Target: mean nearest-neighbour distance of 1.9424 Å, within 0.0200 Å, among 14 crystals that contain carbon. Method PBEsol, program VASP, one candidate per run.

Candidates and their mean atomic masses, known in advance:

\begin{tabular}{lrr}
\hline
candidate & structure & mean atomic mass (u) \\
\hline
Si3Sn2C & P3m1 & 55.61 \\
Si14GeC & P-42m & 29.86 \\
Hf2TiCN2 & I4/mmm & 74.15 \\
Si8GeC3 & Pm & 27.78 \\
Li2SeC2SN2 & P1 & 22.12 \\
Ta2NbMoC4 & C2/m & 74.85 \\
Ca2LaPC & P4mm & 52.41 \\
ZnP2C & I-42d & 34.83 \\
V2C & CdI2 type & 37.96 \\
Ge5C & P3m1 & 62.53 \\
Zr3CN2 & I4/mmm & 52.28 \\
Si8SnC3 & C222 & 31.62 \\
Ti3SiC4 & P-43m & 27.47 \\
Ta5MoC6 & C2/m & 89.40 \\
\hline
\end{tabular}

The selection was guided by earlier results for crystals that contain carbon, according to which those with a higher mean atomic mass mostly have a larger mean nearest-neighbour distance.

First run, Si8SnC3: mean nearest-neighbour distance 2.0086 Å. To bring the value down, Ti3SiC4 is calculated (mean atomic mass 27.47 u, lower): 1.9562 Å. The crystal sought is therefore this one. No further candidates were examined.